Among 10 crystals that contain tellurium, a crystal with a band gap of 1.2 eV, within 0.1 eV, is sought. Candidates are calculated one after the other with revPBE0 in VASP. The structures used here had been relaxed beforehand with r2SCAN.

The mean atomic mass of each candidate is already known and is listed below.

```
candidate     structure  mean atomic mass (u)
Mg3HgTe4          P-43m                 97.99
MgHg3Te4          P-43m                142.06
ZnCdTeSe           Pmm2                 96.09
MgTe           wurtzite                 75.95
MgHgTe2           P-4m2                120.02
CdHgTeSe           Pmm2                129.89
HgTe        zinc blende                164.09
BeCdTeSe           Pmm2                 82.00
GaAgHg2Te4        I-42m                136.15
MgTe        zinc blende                 75.95
```

Among crystals that contain tellurium, a higher mean atomic mass has mostly been found together with a smaller band gap in earlier results. The choice of the next candidate is guided by this.

A first calculation was made for Mg3HgTe4, giving 2.7 eV. The last result lies above the target, which points to a crystal with a higher mean atomic mass. GaAgHg2Te4, at 136.15 u, produces 1.2 eV. Since this crystal meets the target, it is taken as the result of the search, which required two runs.